We look for a defect formation energy of 2.400 eV, within 0.100 eV, among 11 carbon interstitials. The defect formation energy is calculated with MACE-MPA-0 in MACE 0.3.16, one candidate at a time.

The table below lists the maximum shift of a host atom for every candidate, taken from earlier calculations.

| candidate | crystal structure | defect | max. shift of a host atom (Å) |
|---|---|---|---|
| GeSn | Fmmm | C interstitial, +3% biaxial strain in the (001) plane, cell of 37 atoms | 0.4 |
| Ti3Co3SiGe2 | P-6 | C interstitial, cell of 28 atoms | 0.5 |
| Ta2BP | R-3m | C interstitial, cell of 29 atoms | 0.8 |
| Si4GeC | P3m1 | C interstitial, cell of 25 atoms | 0.6 |
| ZrN | rock salt | C interstitial, cell of 33 atoms | 1.2 |
| Fe3N | P6_322 | C interstitial, cell of 25 atoms | 0.1 |
| MnNi3 | Cu3Au type | C interstitial, cell of 33 atoms | 0.1 |
| Y2BiO2 | I4/mmm | C interstitial, −0.75% biaxial strain in the (001) plane, cell of 26 atoms | 0.4 |
| SbAs | R3m | C interstitial, cell of 33 atoms | 0.8 |
| FeCu2SnSe4 | I-42m | C interstitial, cell of 33 atoms | 1.0 |
| HfTa3C4 | R-3m | C interstitial, +3% biaxial strain in the (111) plane, cell of 33 atoms | 0.4 |

To choose, we use what earlier results show for carbon interstitials. Those with a larger maximum shift of a host atom mostly have a higher defect formation energy as well.

The first candidate is the C interstitial in FeCu2SnSe4. Its defect formation energy comes out as 3.137 eV.

Too high. The next candidate should have a smaller maximum shift of a host atom. We choose the C interstitial in Ta2BP, whose maximum shift of a host atom is 0.8 Å, and get 2.366 eV.

It meets the target within the tolerance. We have found our crystal.